## Finding the share of Se replaced by Te that gives PbSe (rock salt) the wanted lattice parameter a

Our goal here: a lattice parameter a of 6.43 Å for PbSe (rock salt), within 0.02 Å, by choosing the right share of Se replaced by Te. All runs are done with PBEsol in GPAW. Runs can only be done at the following settings: 0, 25, 50, 75 and 100 %.

At 0 %, our first calculation gives 6.10 Å. The first run, at the outermost setting, gave a value that is too low. With that, the search can only move in one direction. Next comes 25 %, with a result of 6.18 Å. Still short of the target, though moving the right way. At 50 %, further along, the result is 6.27 Å. Drawing a straight line through the last two results, the target lies near 94 %. The nearest available setting, 100 %, gives 6.43 Å. The result lies within the tolerance, which completes the search.

To keep track of what was done, the runs are summarised here in the order they were made.

```
share replaced (%)  a (Å)
0                    6.10
25                   6.18
50                   6.27
100                  6.43
```